Using CP2K 2026.2 with PBE+D4, the band gap is calculated for one of 12 crystals that contain boron after another, until one comes within 0.09 eV of 1.36 eV.

Earlier calculations already give the volume per atom for every candidate, as listed here.

```
candidate         volume per atom (Å³)
AlBBiAs (P3m1)                    21.9
AlBAsN (P-6m2)                    14.9
AlB3N4 (Imm2)                      9.7
GaB2SbN2 (Cm)                     14.3
GaBPN (P3m1)                      11.8
InBSb2 (P-4m2)                    25.9
AlBP2 (P-3m1)                     15.2
GaBAsN (P-6m2)                    15.5
BP (zinc blende)                  11.4
AlBN2 (P-3m1)                     11.9
AlBN2 (P-6m2)                     11.9
B4SbP3 (P-43m)                    12.8
```

Among crystals that contain boron, a larger volume per atom has mostly gone with a smaller band gap in earlier results. That is a useful guide for picking the next candidate. The first candidate is AlB3N4, and its band gap comes out as 3.09 eV. To bring the value down, a crystal with a larger volume per atom is needed. GaBAsN, with a volume per atom of 15.5 Å³, gives 0.00 eV. A straight line through the last two results puts the target at a volume per atom of about 12.9 Å³. Of the candidates left, B4SbP3 comes nearest, at 12.8 Å³, and gives 0.94 eV. The last two results, joined by a straight line, suggest a volume per atom of about 11.6 Å³. Next is therefore BP, at 11.4 Å³, the nearest remaining candidate, giving 1.32 eV. This is the crystal that was being looked for, so the search ends here.